Which of 13 films with (11-20) faces has a surface energy of 2.034 J/m², within 0.030 J/m²? To find out, we calculate the surface energy of one candidate after another with EAM in LAMMPS.

For each candidate, the mean nearest-neighbour distance is already known from previous calculations. The values are:

```
candidate,crystal structure,film,mean nearest-neighbour distance (Å)
FePd(11-20),R-3m,8.0 Å,2.581
Al3Ni2(11-20),P-3m1,4.0 Å,2.461
Ag3Pd(11-20),P-6m2,8.4 Å,2.743
AlCuAg2(11-20),P3m1,5.7 Å,2.637
Al3Cu(11-20),R-3m,5.7 Å,2.576
Ni(11-20),hcp,6.2 Å,2.463
Ag6Au(11-20),R-3,11.4 Å,2.803
FeCo(11-20),R-3m,5.0 Å,2.453
FeNiPt(11-20),P3m1,5.3 Å,2.491
Cu2Ag(11-20),P-3m1,4.0 Å,2.532
AlCoCu(11-20),P3m1,6.7 Å,2.521
AlCu2Ag2(11-20),R3m,8.4 Å,2.610
Zr(11-20),hcp,4.8 Å,3.024
```

Among films with (11-20) faces, a larger mean nearest-neighbour distance has mostly gone together with a lower surface energy in earlier results. The search uses this as a guide.

The search begins with Al3Cu(11-20). Its calculated surface energy is 1.179 J/m². To bring the value up, we go to a smaller mean nearest-neighbour distance. The candidate Al3Ni2(11-20), at 2.461 Å, gives 1.595 J/m². This is too low, so a crystal with a smaller mean nearest-neighbour distance is next: FeCo(11-20), whose mean nearest-neighbour distance is 2.453 Å. It gives 2.016 J/m². This crystal therefore meets the requirement, which completes the search.